## The band gap of Hf3Se2S4 (single layer) as the biaxial strain in its plane is varied

Our question concerns Hf3Se2S4 (single layer): what biaxial strain in its plane brings its band gap to 1.92 eV, give or take 0.03 eV? To find out, we run GLLB-SC calculations in GPAW. All calculations start from structures that were relaxed with r2SCAN in a previous step. You are limited to the settings -1.5, -0.75, 0, +0.75 and +1.5 %, and no runs can be made at values in between.

Our first run is at −0.75 %, and it comes out at 1.80 eV. The result falls short of the target. To find out which way to move, we need a second run, at −1.5 %, and this one gives 1.65 eV. A linear estimate from the last two runs puts the target at roughly −0.15 %. The nearest setting available is 0 %, which gives 1.94 eV. This meets the target of 1.92 eV within the tolerance, and the search is complete.